You want to know what pressure brings the bulk modulus of NiSi2 (fluorite) to 193.04 GPa, give or take 2.00 GPa. I find out with PET-OMAD-S in UPET. The available runs cover 0, 4, 8, 12 and 16 GPa, with nothing in between.

I start at 0 GPa and get 155.53 GPa. A value below the target came from the very first run, which used an extreme setting. Only the settings on the opposite side are left, and 8 GPa is tried next, giving 186.01 GPa. The value moves toward the target without reaching it, so I go on to 12 GPa and get 198.44 GPa. Although 193.04 GPa falls between the results for the neighbouring settings 8 GPa and 12 GPa, neither of them comes within the tolerance, so the search ends without a match. Of the two, 12 GPa comes closest with 198.44 GPa, and interpolating linearly between them puts the target near 10.3 GPa.